**Which of the crystals that contain zinc has the wanted band gap**

We look for a band gap of 0.605 eV, within 0.040 eV, among 9 crystals that contain zinc. Each candidate gets its own PBE calculation in VASP. We start from earlier calculations of the formation energy. The table gives it for every candidate.

| candidate | structure | formation energy (eV/atom) |
|---|---|---|
| ZnNi2Pt3 | C2/m | -0.24 |
| Zn4CdSe4S | R3m | -0.68 |
| Ba2ZnSb2 | Ibam | -0.87 |
| Y2Zn8InAg | Pmmm | -0.25 |
| Mg4ZnSe5 | I4/m | -1.06 |
| MgZnCdHgSe4 | Aem2 | -0.68 |
| Zn4TeSe2O | P-42m | -0.68 |
| Zn6AlGa3O12 | Pm | -1.70 |
| Mg3ZnO4 | P4/mmm | -2.37 |

Among crystals that contain zinc, those with a higher formation energy mostly have a smaller band gap. We use this trend to choose the next candidate.

First comes Mg3ZnO4. The calculated band gap is 2.455 eV.

Since the result is too high, the next choice is MgZnCdHgSe4, with a higher formation energy of -0.68 eV/atom. The calculation gives 0.625 eV.

Its result meets the target of 0.605 eV. This crystal is the answer.